Finding the strain along [010] under uniaxial stress that gives BaSiN2 (Cmce) a target minimum direct gap

At what strain along [010] under uniaxial stress does BaSiN2 (Cmce) reach a minimum direct gap of 2.964 eV, within 0.004 eV? I worked it out with PBE calculations in VASP. Keep in mind that I can only compute at -1, 0, +1 and +2 %.

First I tried 0 %. That gives 2.991 eV. That is too high, and one run doesn't tell me which way to go, so I made a second run at −1 %. It gives 3.019 eV. The straight line through the last two results hits the target around +1.0 %. The closest setting is +1 %, and that gives 2.964 eV. With 2.964 eV at +1 %, the target of 2.964 eV is met after three runs.